### Screening crystals that contain gallium for a required band gap

The task is to find which of 14 crystals that contain gallium has a band gap of 1.34 eV, within 0.07 eV. The band gap is computed with LDA in GPAW, one candidate at a time. Before these calculations, all structures had been relaxed with PBE. We already have the mean atomic mass for all candidates, as listed here.

```
candidate          mean atomic mass (u)
ScGaN2 (R-3m)                        36
GaInB2N4 (Pm)                        33
GaAlAs2 (P-4m2)                      62
AlGaO3 (R-3)                         29
Ga3InN4 (P-6m2)                      48
AlGa3Sb4 (P-43m)                     90
Al2GaIn3N6 (P3m1)                    46
TiGa6W (C2/m)                        81
CaGa2Sb2 (R-3m)                      85
Al3GaAsP3 (Pmm2)                     40
Ga2InSb3 (Cm)                       103
AlGaInN3 (Cm)                        42
GaSb (wurtzite)                      96
V3Ga (Pm-3n)                         56
```

In earlier results for crystals that contain gallium, candidates with a higher mean atomic mass mostly showed a smaller band gap. That trend guides the selection here. The calculation for GaAlAs2, our first candidate, returns 0.67 eV. To bring the value up toward the target, we try a lower mean atomic mass. Al2GaIn3N6, at 46 u, gives 0.36 eV. The rule of thumb failed for Al2GaIn3N6, whose result moved away from the target. Mean atomic mass is only part of the picture, and the search goes on. To bring the value up toward the target, we try a lower mean atomic mass. AlGaO3, at 29 u, gives 3.70 eV. Since the value is too high, the next choice is AlGaInN3, whose mean atomic mass of 42 u is higher. It yields 1.26 eV. According to a straight line through the two most recent results, the target corresponds to a mean atomic mass of about 42 u. The candidate closest to this value is Al3GaAsP3, with 40 u, and it produces 1.32 eV. That meets the requirement, and this crystal is the one the search was after. The search took five runs.